## Finding the number of layers that gives GeSe (Pnma) the wanted band gap

For GeSe (Pnma), I'm looking for the number of layers that gives a band gap of 0.953 eV ± 0.010 eV, using rVV10 in the unnamed code. The runs are limited to the following settings: 1, 2, 3 and 4 layers.

The first calculation, at 2 layers, gives 1.073 eV. Above target. To see which way to go, the next run is at 1 layer, with 1.225 eV. The result got worse, so the next run is on the other side, at 3 layers, with 1.002 eV. The value is closer but not there yet, so 4 layers is next. It gives 0.958 eV. That meets the target of 0.953 eV within the tolerance. The search is finished.